This search addresses the shear strain between [110] and [001] at which Cs2TeI6 (Fm-3m) attains a mean nearest-neighbour distance of 3.1807 Å (tolerance 0.0006 Å), using VASP at the PBEsol level. Calculations were restricted to 0, +1.2, +2.4 and +3.6 %.

At +2.4 %, a value of 3.1850 Å is obtained.

Since the value is too high and its dependence on the setting is not yet known, a run at +3.6 % is added, giving 3.1808 Å.

This result is within the tolerance, so the search was concluded.